Which of 14 crystals that contain scandium has a formation energy of -0.4344 eV/atom, to within 0.0900 eV/atom? The formation energy is calculated for one candidate after another with PBEsol in the unnamed plane-wave code. Earlier calculations already provide mean nearest-neighbour distance for all candidates, summarised in this table.

```
candidate     structure  mean nearest-neighbour distance (Å)
ScAl2Cu3O6         C2/m                                1.871
Sc2TaNbO8            P2                                1.946
Sc3AlGa2N6         C2/m                                2.113
Sc2Pb3O5F2       I4/mmm                                2.211
ScZnAlO4           Imma                                1.957
YScGa2O6             R3                                2.009
ScZrAg6           P-6m2                                2.907
Sc2AlN3          P2_1/m                                2.134
ScAl2       cubic Laves                                2.814
ScAlGa2O6            P1                                1.856
YScN2              Pmmn                                2.283
Sc3AlN4            R-3m                                2.174
KScNb2O6           Amm2                                2.068
Sc6BN7             C2/m                                2.111
```

Guiding the choice is a rule from earlier results for crystals that contain scandium: a larger mean nearest-neighbour distance mostly comes with a higher formation energy. A first calculation on YScN2 yields -1.9014 eV/atom. Since the result is too low, ScAl2 is chosen next for its larger mean nearest-neighbour distance of 2.814 Å, and it gives -0.4954 eV/atom. This crystal is the one that was looked for, and the search ends here.